### Screening crystals of three elements for a required elastic constant C44

This search covers 15 crystals of three elements. The goal is an elastic constant C44 of 28 GPa within 3 GPa, and candidates are calculated one after another using PBE in CP2K.

The table below lists the mean nearest-neighbour distance of each candidate, taken from earlier calculations.

```
candidate     structure  mean nearest-neighbour distance (Å)
LiScS2             R-3m                                2.605
CoIrSi2          P4/mmm                                2.460
HgPbSe2            R-3m                                2.973
Ga2AsP              R3m                                2.421
SnPb4Te5         I4/mmm                                3.257
Y3GaN4            P-43m                                2.146
KTlCl2            P-3m1                                3.216
CaAs2O6           P-31m                                1.940
Rb2SnBr6          Fm-3m                                2.950
WSiC2              P3m1                                1.938
LiIn2Ir         Heusler                                2.839
AlGaAu     half-Heusler                                2.640
K2WCl6            Fm-3m                                2.636
Li6HgCl8          Fm-3m                                2.635
Pb3Se2S           P-3m1                                3.065
```

We rely on a trend seen earlier for crystals of three elements: where the mean nearest-neighbour distance is larger, the elastic constant C44 is mostly lower. This helps decide which candidate comes next. The calculation for HgPbSe2, our first candidate, returns 7 GPa. That is below the target, so the next candidate should have a smaller mean nearest-neighbour distance: Li6HgCl8, whose mean nearest-neighbour distance is 2.635 Å. It gives 20 GPa. According to a straight line through the two most recent results, the target corresponds to a mean nearest-neighbour distance of about 2.427 Å. The candidate closest to this value is Ga2AsP, with 2.421 Å, and it produces 41 GPa. A straight line through the last two results suggests a mean nearest-neighbour distance near 2.553 Å. LiScS2, at 2.605 Å, is the nearest remaining candidate and yields 26 GPa. This is close enough to the target, and the search among the candidates ends here after four runs.